**Strain along [100] under uniaxial stress needed to reach a target lattice thermal conductivity at 300 K in Be2SeS (I-42d)**

At which strain along [100] under uniaxial stress does the lattice thermal conductivity at 300 K of Be2SeS (I-42d) reach 53.89 W/(m K), within 0.30 W/(m K)? This is answered here by calculations with r2SCAN in VASP 6.6.1. Calculations are available only at the following settings: -0.8, 0, +0.8 and +1.6 %.

Run one is made at 0 %. It gives 56.53 W/(m K).

This is too high, and with only one run it is not yet clear which way to go. A second run is therefore made at -0.8 %, giving 56.74 W/(m K).

The value moved away from the target, so the next calculation goes the other way, to +0.8 %. The result is 54.57 W/(m K).

From the last two runs, a linear estimate places the target at roughly +1.30 %. The next run is at +1.6 %, the closest available setting, and yields 53.26 W/(m K).

The target of 53.89 W/(m K) lies between the results for +0.8 % and +1.6 %, which are neighbouring settings, but neither result is within the tolerance. The closer of the two is +1.6 %, at 53.26 W/(m K). A straight line between the two results reaches the target at about +1.22 %.